At which biaxial strain in the (0001) plane does the strain normal to the plane of C (R-3m) come to -0.49 %, within 0.05 %? I used LDA calculations in VASP to find out. The answer has to come from runs at -2, -1, +1 and +2 %, as I cannot run at any other setting.

The first run, at +2 %, gives 0.38 %. The first run was at an extreme setting and gave a value that was too high. Only settings on one side of it remain, so I continued with -1 %, which gives -0.48 %. This is within the tolerance, so I ended the search here.